The question here is at which shear strain between [110] and [001] the Fermi velocity of NbAlRu2 (P4/mmm) reaches 4.24 ×10⁵ m/s, to within 0.01 ×10⁵ m/s. We answer it with LDA calculations in GPAW. We can run calculations at 0, +2.25, +4.5 and +6.75 % and at no other settings.

At 0 %, the first value obtained is 4.49 ×10⁵ m/s.
The first setting tried sits at the edge of the range, and the result was too high. Only settings on one side are left to try. +2.25 % comes next and yields 4.46 ×10⁵ m/s.
The result moved towards the target without reaching it, so +6.75 %, further along, is next. It yields 4.24 ×10⁵ m/s.
The result lies within the tolerance, which ends the search after three runs.

The table below lists every run described above, in the order they were carried out.

```
strain (%)	mean Fermi velocity (×10⁵ m/s)
0	4.49
2.25	4.46
6.75	4.24
```